# A screen of crystals of three elements by minimum direct gap

The goal was to find, among 15 crystals of three elements, a crystal with a minimum direct gap of 1.97 eV, give or take 0.10 eV. Candidates were calculated one by one with PBEsol in ABINIT. Previous calculations supplied the starting point, namely the mean nearest-neighbour distance of each candidate, listed here.

| candidate | structure | mean nearest-neighbour distance (Å) |
|---|---|---|
| Si3SnO8 | P-4m2 | 1.6329 |
| TaAgO3 | R-3c | 2.0627 |
| PbTiO3 | cubic perovskite | 2.1214 |
| LiGaO2 | P4_12_12 | 1.8611 |
| NaAgCl2 | R3m | 2.5737 |
| HfNiSn | half-Heusler | 2.6158 |
| SiGeO4 | Pnc2 | 1.7828 |
| Pb2SeS | R-3m | 2.9829 |
| ScSbO4 | I-4 | 1.8842 |
| Cs2HgF4 | I4/mmm | 2.4409 |
| YIn5N6 | P-3m1 | 2.3427 |
| Ca3NCl3 | Pm-3m | 2.6606 |
| ZrTiO4 | P-4m2 | 1.9810 |
| Cs2PtSi2 | P-3m1 | 2.7503 |
| MgZn2S3 | P3m1 | 2.3355 |

This rule held for crystals of three elements in earlier results: those with a larger mean nearest-neighbour distance mostly had a smaller minimum direct gap. It shaped the order of the search. The search began with MgZn2S3, which gave 2.26 eV. With the result too high, the next pick was Cs2HgF4, whose mean nearest-neighbour distance was larger at 2.4409 Å. It gave 3.43 eV. The value for Cs2HgF4 ended up further from the target, so the mean nearest-neighbour distance evidently did not settle everything. The search proceeded. Since the value was above the target, Pb2SeS was tried next, with a larger mean nearest-neighbour distance of 2.9829 Å. The result was 0.19 eV. Fitting a straight line to the two latest results gave a mean nearest-neighbour distance of about 2.6851 Å. The nearest remaining candidate, Ca3NCl3 with 2.6606 Å, yielded 1.38 eV. The last two points, on a straight line, placed the target at a mean nearest-neighbour distance of about 2.5008 Å. Among those left, NaAgCl2 with 2.5737 Å came closest. Its result was 1.95 eV. This was the crystal in question, since its value lay within the tolerance of the target.